We are given 9 crystals of three elements and wish to find one whose Sommerfeld coefficient lies within 0.1 mJ/(K²·mol of atoms) of 0.6 mJ/(K²·mol of atoms). The Sommerfeld coefficient is computed for a single candidate at a time, with PBEsol+DMFT in w2dynamics 1.1.5 on the bands of Quantum ESPRESSO 7.5. Before these calculations were made, each structure was relaxed using r2SCAN. The calculations assume a paramagnet at 600 K. The table below gives the quasiparticle mass enhancement of each candidate, taken from earlier calculations.

| candidate | mass enhancement |
|---|---|
| Ti2InW (P4/mmm) | 1.12 |
| TiTaSi4 (F222) | 1.05 |
| CuPtO2 (R-3m) | 1.91 |
| BaTiSe3 (cubic perovskite) | 1.06 |
| TiAl5Co (P4/mmm) | 1.15 |
| Ta3MoN4 (P-6m2) | 1.06 |
| ZrAlNi2 (P6_3/mmc) | 1.11 |
| YNbN2 (P3m1) | 1.10 |
| Ti2GeC (P6_3/mmc) | 1.10 |

Earlier results for crystals of three elements show that those with a larger quasiparticle mass enhancement mostly have a larger Sommerfeld coefficient. We use this to guide the choice. For the first candidate, ZrAlNi2, we obtain a Sommerfeld coefficient of 2.0 mJ/(K²·mol of atoms). Since the value is too high, we choose TiTaSi4, with a smaller quasiparticle mass enhancement of 1.05, and obtain 0.6 mJ/(K²·mol of atoms). This is the crystal we were looking for, so the search ends here.